Tuning the lattice parameter c of ZrTe (Pnma) through the pressure

We want the lattice parameter c of ZrTe (Pnma) to equal 6.99 Å, within 0.01 Å. The setting we vary is the pressure. Each run is an r2SCAN calculation in VASP. Only the following settings can be chosen for a run: 0, 1, 2 and 3 GPa.

At 2 GPa, the first calculation yields 6.95 Å. The current value is too low. Here the physics helps, since pressure usually shortens the lattice parameters. The next setting is therefore 1 GPa. It gives 6.97 Å.

A straight line through the two latest points crosses the target at roughly 0.0 GPa. So we go to 0 GPa, the nearest setting. This gives 7.00 Å. This is within the tolerance. So the search stops here.